**Finding a given elastic constant C11 among crystals of space group I-4 that contain tellurium**

The task is to find, among 11 crystals of space group I-4 that contain tellurium, one with an elastic constant C11 of 46 GPa, within 1 GPa. Candidates are calculated one by one with PET-OMat-S in UPET.

For each candidate, the formation energy is known from earlier calculations. The table shows these values.

```
candidate    formation energy (eV/atom)
GaCuHg2Te4                       -0.221
MgCu2GeTe4                       -0.270
ZnAg2SiTe4                       -0.196
MnCuAgSiTe4                      -0.094
CdCuAgSiTe4                      -0.183
Zn2CdHgTe4                       -0.388
ZnCuAgSiTe4                      -0.173
NaAl2AgTe4                       -0.514
LiIn2AgTe4                       -0.475
Be4HgTe5                         -0.313
MgAg2SiTe4                       -0.287
```

For crystals of space group I-4 that contain tellurium, formation energy and elastic constant C11 mostly rise together in earlier results. A higher formation energy thus points to a higher elastic constant C11. This rule is limited to crystals of space group I-4 that contain tellurium.

For the first candidate, ZnCuAgSiTe4, the elastic constant C11 is 63 GPa. The result is above the target, so we pick a crystal with a lower formation energy. This is Zn2CdHgTe4, with -0.388 eV/atom. It yields 52 GPa. The last two results, joined by a straight line, suggest a formation energy of about -0.505 eV/atom. Next is NaAl2AgTe4, whose formation energy of -0.514 eV/atom comes nearest. It gives 46 GPa. The result matches the target within the tolerance. The search ends with this crystal after three runs.